Picking, from films with (100) faces, a crystal with a chosen work function

Among 12 films with (100) faces, we search for one with a work function of 5.892 eV within 0.040 eV, calculating each candidate separately with PBEsol in VASP 6.6.1. Earlier calculations give the following values of mean nearest-neighbour distance for the candidates.

```
candidate,crystal structure,film,mean nearest-neighbour distance (Å)
TiTaSi4(100),C2/m,6.8 Å,2.549
Nb2AsP(100),Imm2,5.0 Å,2.471
Cu2AgSn(100),Pmn2_1,4.4 Å,2.617
NiPtSiGe(100),Pmn2_1,3.5 Å,2.358
PtRu3(100),Imm2,6.8 Å,2.572
ZrVNi4(100),C2/m,11.7 Å,2.462
Ti3AlGaGe(100),–,"8 Å, Ge at the surface",2.751
IrTe2(100),C2/m,10.0 Å,2.578
ZrHf2Si3(100),–,"10 Å, Zr at the surface",2.544
Ir3RuO8(100),Cmmm,9.5 Å,1.947
HfNiGe2(100),Pmn2_1,5.8 Å,2.505
RuPb2(100),rutile,6.7 Å,2.674
```

Among films with (100) faces, earlier results show that the work function is mostly smaller where the mean nearest-neighbour distance is larger. This rule guides the search.

For Ti3AlGaGe(100), the first candidate, the result is 3.960 eV. To bring the value up, the next candidate has a smaller mean nearest-neighbour distance: NiPtSiGe(100) (2.358 Å). It returns 4.867 eV. Too low, then. Next is Ir3RuO8(100), whose mean nearest-neighbour distance of 1.947 Å is smaller, and it yields 5.909 eV. That result matches the target of 5.892 eV, and the search stops after three runs.